Calculations with VASP at the LDA level were used to find the biaxial strain in the (001) plane for which the band gap of Cd6Te3SeS2 (Cm) lies within 0.01 eV of 0.34 eV. I could run the calculations only at the following settings: -2, -1, 0, +1 and +2 %.

The first run, at +1 %, gave 0.41 eV.

The value was too high. Since one run alone does not indicate the direction, a second run followed at 0 %, giving 0.39 eV.

A linear estimate from the last two results puts the target near −2.5 %. I used the closest available setting, −2 %, which gave 0.34 eV.

Since this value lies within the tolerance, no further runs were needed, and the search took three runs in total.